# CdP2 (Pna2_1): setting the volume per atom by biaxial strain in the (001) plane

Our goal here: a volume per atom of 22.92 Å³ for CdP2 (Pna2_1), within 0.05 Å³, by choosing the right biaxial strain in the (001) plane. All runs are done with PBEsol in the unnamed code. Runs can only be done at the following settings: -2.4, -1.2, 0, +1.2 and +2.4 %.

Our starting point is 0 %, with a result of 22.81 Å³. The result so far is too low. Since stretching a crystal usually gives it more volume, the next run uses +2.4 %, which gives 23.33 Å³. With the target between the results at 0 % and +2.4 %, the next setting is +1.2 %, which gives 23.07 Å³. Between 0 % and +1.2 % there is no further setting to try, and neither of them lands within the tolerance of the target. Of the two, 0 % comes closest with 22.81 Å³. If we draw a straight line between the results, 22.92 Å³ is reached at about +0.5 %.